Screening crystals that contain nickel for a target density of states near the Fermi level

Using PW91 in SIESTA, I went through 8 crystals that contain nickel one at a time to find one with a density of states near the Fermi level of 0.33 states/eV per atom, allowing 0.02 states/eV per atom. All structures had been relaxed with PBE first, and the calculations here were done on those. The table below gives the known mean atomic mass of each candidate.

```
candidate     structure  mean atomic mass (u)
NiCu2Ru             R3m                 71.71
Al3In3Ni4          P2/m                 66.02
MnNi2Sb         Heusler                 73.52
Al3NiRu            I4mm                 48.14
FeNiPdPt           Pmmm                104.01
Co3NiSi3Ge           R3                 49.05
Ni2SiGe            P2_1                 54.53
LuNi2       cubic Laves                 97.45
```

I relied on a trend seen in earlier results for crystals that contain nickel: a higher mean atomic mass mostly came with a higher density of states near the Fermi level.

First I calculated NiCu2Ru. Its density of states near the Fermi level was 1.00 states/eV per atom. Too high, so I moved to a lower mean atomic mass and tried Co3NiSi3Ge, whose mean atomic mass is 49.05 u. The result was 0.41 states/eV per atom. The result was above the target, so the next candidate needed a lower mean atomic mass. I chose Al3NiRu (48.14 u), which gave 0.32 states/eV per atom. That was within the tolerance of the target, so this crystal was the one I was looking for.